The task is to pick, from 12 tin-doped crystals, the one whose maximum gap near the Fermi level is 0.602 eV within 0.100 eV. We work through the candidates one by one, using PBE in VASP 6.6.1. The table below lists the distance to the site's neighbours of each candidate, taken from earlier calculations.

| candidate | crystal structure | defect | mean distance to neighbours (Å) |
|---|---|---|---|
| Sc2AlInO6 | R3 | Sn-doped, cell of 40 atoms | 2.2895 |
| MgGeBr6 | – | Sn-doped, sheet, cell of 32 atoms | 2.6594 |
| TiO2 | Pnma | Sn-doped, cell of 24 atoms | 2.0144 |
| Zr2Co2BiSb | R3m | Sn-doped, cell of 24 atoms | 2.6728 |
| HfO2 | P4_2/nmc | Sn-doped, +0.75% biaxial strain in the (001) plane, cell of 24 atoms | 2.0308 |
| Al4SbAs2P | P3m1 | Sn-doped, cell of 32 atoms | 2.6074 |
| ScSb3Te4Se2 | – | Sn-doped, sheet, cell of 20 atoms | 2.9833 |
| Si3Ge9N16 | P1 | Sn-doped, cell of 28 atoms | 2.0155 |
| GaCuI4 | I-4 | Sn-doped, cell of 30 atoms | 2.9363 |
| ScAl2InN4 | I-4 | Sn-doped, cell of 32 atoms | 2.1981 |
| TaNbO5 | Cm | Sn-doped, cell of 28 atoms | 2.0778 |
| ScBiO3 | R3c | Sn-doped, cell of 30 atoms | 2.2461 |

Among tin-doped crystals, earlier results show that the maximum gap near the Fermi level is mostly smaller when the distance to the site's neighbours is larger. This guides our choice of candidate.

First up is Sn-doped HfO2, for which we obtain 3.837 eV.

We are above the target, so we go to Sn-doped ScSb3Te4Se2, whose distance to the site's neighbours of 2.9833 Å is larger. This gives 0.641 eV.

This crystal matches the target closely enough, and the search is complete.